### Density of ReMoO6 (P42_12) as a function of biaxial strain in the (100) plane

Which biaxial strain in the (100) plane gives ReMoO6 (P42_12) a density of 5.80 g/cm³ within 0.01 g/cm³? Calculations with PET-OMat-S in UPET 0.3.1 answer this. Only -3, -2, -1 and 0 % can be used as settings for the runs.

Starting from 0 % gives 5.68 g/cm³. The search moves to -2 %, because the value is too low and stretching a crystal usually lowers its density. The result there is 5.82 g/cm³. Between -2 % and 0 % the value crosses the target, so -1 % is chosen next. It gives 5.76 g/cm³. No available setting reaches the target of 5.80 g/cm³ within the tolerance. The target lies between the results at the neighbouring settings -2 % and -1 %, but neither is close enough. The closest is -2 %, with 5.82 g/cm³. A straight line between the two results reaches 5.80 g/cm³ at about -1.7 %.